Using VASP 6.6.1 with PBEsol, we search for the strain along [001] under uniaxial stress at which the minimum direct gap of BaTiO3 (Amm2) equals 2.33 eV within 0.01 eV. Calculations can only be run at the following settings: -1.5, -0.75, 0, +0.75 and +1.5 %.

At +1.5 %, the first calculation gives 2.63 eV. At the extreme setting the value is too high. With no setting further out to try, the search has to continue on the opposite side, and +0.75 % is the next candidate. Its result is 2.56 eV. A linear estimate from the last two runs puts the target at about −1.71 %. The nearest setting we can use is −1.5 %, giving 2.33 eV. This is within the tolerance, so the search stops here.